Goal: find the share of Zn replaced by Mg at which Zn3Hg2Te3S2 (Cm) has a volume per atom of 29.22 Å³, give or take 0.10 Å³. Method: SevenNet-l3i5+D3(BJ) in SevenNet. Calculations were possible at 0, 33.3, 50, 83.3 and 100 %, and at no other settings.

Starting at 50 % gives 28.42 Å³. Below target. To see which way to go, the next run is at 100 %, with 29.75 Å³. Drawing a straight line through the last two results puts the target near 80 %. I ran the nearest setting, 83.3 %, and got 29.22 Å³. Good enough. The search ends here, after three runs in total.